At which biaxial strain in the (0001) plane does the in-plane stress of GaInAs2 (R3m) come to -1.2 GPa, within 0.1 GPa? This question is answered here with PBE calculations in CP2K. Only the settings -1, -0.5, +0.5 and +1 % were available for the runs.

Starting at +0.5 %, the calculation returns 0.6 GPa.

Physics gives a clear hint here: more stretching needs more tensile stress. With the value too high, the next setting to try was -1 %, and it produced -1.2 GPa.

That is within the tolerance, so this run concluded the search.